For VWTe2S2 (single layer), the biaxial strain in its plane giving a mean nearest-neighbour distance of 2.4830 Å within 0.0020 Å is located with PET-OMat-S calculations in UPET. Results can be obtained at -1.5, 0, +1.5 and +3 % and at no intermediate or additional settings.

The first run, at 0 %, gives 2.4921 Å. It is known that stretching a crystal usually moves its atoms apart. With the current value too high, -1.5 % was therefore chosen next, and 2.4816 Å was obtained.

This is within the tolerance, and the search ends. From interpolation between the runs, about -1.30 % would give exactly 2.4830 Å.